Here the question is which of 13 crystals that contain carbon reaches a shear modulus of 214.1 GPa, within 6.0 GPa. The candidates are calculated with MACE-MPA-0 in MACE, one at a time.

For each candidate, the formation energy is known from earlier calculations:

\begin{tabular}{lr}
\hline
candidate & formation energy (eV/atom) \\
\hline
NbVCS (R3m) & -0.700 \\
V8CN (P4/mmm) & -0.311 \\
Si2GeC (I-42d) & 0.200 \\
Si2GeSnC2 (Imm2) & 0.181 \\
Si5SnC6 (R3) & -0.046 \\
Ti4TaC5 (I4/mmm) & -0.862 \\
Mn6GaInC2 (P4/mmm) & -0.130 \\
Ti2WMoC2 (P3m1) & -0.503 \\
Ta3Nb4VC4 (P3m1) & -0.555 \\
Si4Ge3Sn3PbC5 (Pm) & 0.463 \\
Zr3Ta2CrC6 (P3m1) & -0.625 \\
Ti2SiC (Pmm2) & -0.324 \\
TaNb7C8 (P2/m) & -0.562 \\
\hline
\end{tabular}

Since earlier results for crystals that contain carbon show that a higher formation energy mostly goes with a lower shear modulus, we can use the formation energy to guide the choice. We begin with Zr3Ta2CrC6. Its shear modulus comes out as 175.1 GPa. That is too low, so the next candidate should have a lower formation energy: Ti4TaC5, at -0.862 eV/atom. It gives 214.2 GPa. Since the result lies within the tolerance of the target, this is the crystal we were searching for.